The 11 crystals that contain lead are searched for a maximum instantaneous d-shell moment of 3.8 μB, within 0.1 μB, by calculating one candidate at a time with PBEsol+DMFT in w2dynamics. Before these calculations, each structure was relaxed with r2SCAN. The DMFT results are for the paramagnetic state at 600 K. For each candidate, the maximum lasting d-shell moment from earlier calculations is as follows.

| candidate | structure | max. lasting moment of a d shell (μB) |
|---|---|---|
| NbPb2O4 | I4/mmm | 0.16 |
| FeCo2Pb | Heusler | 2.68 |
| SrCuPbO3 | C2/c | 0.10 |
| ZrFe2PbO6 | R32 | 4.67 |
| RuPb2 | P4/mmm | 0.23 |
| Mn4Co8Pb3Sb | Pm-3m | 3.69 |
| Ba2FePbO6 | Fm-3m | 3.70 |
| Co2Sn3Pb | Fmm2 | 0.22 |
| TiTaPb2O6 | P4/mmm | 0.27 |
| Fe2PtPb | F-43m | 2.73 |
| RuPbO3 | P6_3/mmc | 1.30 |

For crystals that contain lead, earlier results link a larger maximum lasting d-shell moment mostly to a larger maximum instantaneous d-shell moment. The search uses this to choose candidates.

The search starts with TiTaPb2O6, whose maximum instantaneous d-shell moment comes out as 1.3 μB.

The result is too low, so Mn4Co8Pb3Sb follows, with a larger maximum lasting d-shell moment of 3.69 μB. It yields 3.8 μB.

With the result inside the tolerance of the target, this crystal is the one sought. The search took two runs.